## A crystal of the required minimum direct gap among crystals that contain lead

We searched among 10 crystals that contain lead for one with a minimum direct gap of 1.9 eV, within 0.1 eV, calculating the minimum direct gap of one candidate at a time with PW91 in SIESTA 5.4.2. We took the crystal structures as previously relaxed with PBEsol.

We already had the mean atomic mass for all candidates, as shown in the table.

```
candidate,mean atomic mass (u)
ZrSnPb2O6 (P4/mmm),72
Ba3Nb2PbO9 (P6_3/mmc),63
ZrAl2PbO6 (Imm2),45
SrZr2PbO6 (Pmm2),57
Pb5TeSeS3 (R3m),134
SiPbC2 (P3m1),65
Pb2P2S7 (C2),64
ZrTiPb2O6 (P4/mmm),65
Pb5Te2Se2S (R3m),148
Pb5TeSe2S2 (R-3m),139
```

For crystals that contain lead, earlier results indicated that a higher mean atomic mass mostly went with a smaller minimum direct gap. We used this to choose among the candidates. We began with ZrTiPb2O6 and obtained 1.7 eV. The last value fell short of the target, so SrZr2PbO6, with its lower mean atomic mass of 57 u, was calculated next, giving 3.4 eV. The linear estimate from the last two runs was a mean atomic mass of about 64 u. Among the crystals left, Pb2P2S7, at 64 u, was nearest, and its calculation gave 1.9 eV. The value was close enough to 1.9 eV, and the search stopped with this crystal.